I looked among 11 crystals of three elements for an effective hole mass of 0.53 mₑ, within 0.05 mₑ. The effective hole mass was calculated for one candidate after another, with PBEsol in GPAW 26.7.0.

Earlier calculations give the minimum direct gap of all candidates, as listed below.

```
candidate,structure,minimum direct gap (eV)
MgSiP2,Pna2_1,1.80
Sr2ZrO4,I4/mmm,3.27
Si3SnC4,P-43m,1.75
SrSn2O3,P2_1/m,1.78
SrHfS3,P3m1,1.60
LuTaO4,I-4m2,2.88
NaLi5Bi2,P3m1,0.56
HgPbSe2,P3m1,0.62
RbPbBr3,cubic perovskite,1.35
HfSn3O8,P2/m,1.59
CdPb2Te3,C2,0.96
```

For crystals of three elements, earlier results indicate that a larger minimum direct gap mostly goes with a larger effective hole mass, and I chose the candidates with this in mind.

The first candidate is Si3SnC4, and its effective hole mass comes out as 0.59 mₑ. Too high, so I looked for a smaller minimum direct gap and took SrHfS3 (1.60 eV). The result is 0.63 mₑ. Against the rule of thumb, SrHfS3 took the result further from the target. The minimum direct gap alone does not decide the outcome, and the search goes on. Since the result is too high, the next candidate has a smaller minimum direct gap. I chose HfSn3O8 (1.59 eV), which gives 1.52 mₑ. Here the result for HfSn3O8 went against the rule of thumb, away from the target. Since the minimum direct gap does not settle it, the search continues. Since the result is too high, the next candidate has a smaller minimum direct gap. I chose HgPbSe2 (0.62 eV), which gives 0.51 mₑ. This is the crystal sought, with a value that matches 0.53 mₑ within the tolerance.